## Reaching a target density in MoSiGe (I4mm) by adjusting the strain along [001] under uniaxial stress

We seek the strain along [001] under uniaxial stress at which MoSiGe (I4mm) has a density of 7.553 g/cm³, to within 0.008 g/cm³. The answer comes from MACE-MPA-0 calculations run in MACE 0.3.16. No settings other than -1.5, -0.75, 0, +0.75 and +1.5 % can be run.

The initial run is made at 0 % and gives 7.520 g/cm³.

The value so far is too low. It is known that stretching a crystal usually lowers its density. The next run therefore uses -1.5 %, which gives 7.593 g/cm³.

A linear estimate from the last two results points to about -0.68 %. The closest setting that can be used is -0.75 %. It yields 7.557 g/cm³.

This result is within the tolerance. No further run is needed.